# Matching a wanted volume per atom across crystals that contain bismuth

Which of 11 crystals that contain bismuth has a volume per atom of 28.189 Å³, within 0.700 Å³? We calculate the volume per atom for one candidate at a time, with PBEsol in VASP.

Each candidate comes with a known mean atomic mass, listed below.

```
candidate      structure  mean atomic mass (u)
HgPbBi2           P4/mmm                 206.4
HfNiBi2O6             R3                  75.1
Bi4AsIO4            C2/m                 110.2
Li2PbBiN            P4mm                  88.8
Sc4GaInBi2N8        Cmmm                  55.9
Ba2Mn2Bi2O      P6_3/mmc                 116.9
NaBiS2              R-3m                  74.0
Na2NbAg4BiTe8       Amm2                 112.5
CaMg2BiN          P4/mmm                  62.3
Al4BiSb3              Cm                  85.3
YInPt2Bi          P4/nmm                 160.6
```

We draw on earlier results for crystals that contain bismuth. In these, a higher mean atomic mass mostly means a larger volume per atom. That steers the choice. The first candidate is YInPt2Bi. Its volume per atom comes out as 22.889 Å³. Below the target. Next comes HgPbBi2, with a higher mean atomic mass of 206.4 u. It gives 28.499 Å³. That matches the target of 28.189 Å³, and we stop here after two runs.